AlP (zinc blende): the thickness of a film with (110) faces that gives a chosen band gap

The band gap of AlP (zinc blende) is to be brought to 1.450 eV, within 0.050 eV, by choosing the thickness of a film with (110) faces. The calculations use the unnamed code with PBE. Calculations can be done at 3.9, 7.8, 11.7 and 15.6 Å and at no other setting.

The search begins at 15.6 Å, with a result of 1.262 eV. A value that is too low at the outermost setting leaves a single direction open. The search therefore continues with 11.7 Å and obtains 1.298 eV. Moving in the same direction, since the last step did not go far enough, the next run at 7.8 Å yields 1.463 eV. With this value the target of 1.450 eV is met, and no further run is needed.

The following table gives each of these runs in order of execution.

```
thickness (Å)  band gap (eV)
15.6                   1.262
11.7                   1.298
7.8                    1.463
```